This protocol describes a search through 8 crystals of space group Pnma that contain silicon for a maximum zone-centre phonon frequency without LO shift of 431 cm⁻¹, within 8 cm⁻¹. The candidates are calculated one by one with the unnamed plane-wave code at the r2SCAN level. The following table gives, for each candidate, the volume per atom as found in earlier calculations.

```
candidate	volume per atom (Å³)
Ca2Si	27.5
NiSi	11.9
TiPtSi	14.7
PtSi	15.1
CoSi	11.3
SrCaSi	30.3
TiSi	14.7
RuSi	13.4
```

Earlier results for crystals of space group Pnma that contain silicon show that those with a larger volume per atom mostly have a lower maximum zone-centre phonon frequency without LO shift. This guides the choice of the next candidate.

1. We begin with PtSi. Result: 411 cm⁻¹.
2. The value falls short of the target. A candidate with a smaller volume per atom is RuSi (13.4 Å³), and its result is 428 cm⁻¹.

Hence this crystal is the one we set out to find, and the search ends.